Tuning In3TeSeS (Cm) to a wanted lattice parameter c by varying the pressure

The question is at which pressure the lattice parameter c of In3TeSeS (Cm) reaches 9.430 Å, within 0.030 Å. I answered it with r2SCAN+D3(BJ) calculations in the unnamed code. The choice is limited to 0, 1.5, 3 and 4.5 GPa, so any answer has to be one of those.

Starting at 0 GPa, the run gives 10.044 Å. At this point the result is too high. The physics helps here: pressure usually shortens the lattice parameters. So 3 GPa is the sensible next step, and it returns 9.483 Å.

That step went the right way but not far enough, so the next run is further on, at 4.5 GPa. It gives 9.340 Å. Neither 3 GPa nor 4.5 GPa is within the tolerance, although the target of 9.430 Å sits between their results and no setting lies between them. The closest result belongs to 3 GPa: 9.483 Å. A linear estimate places the target at about 3.6 GPa.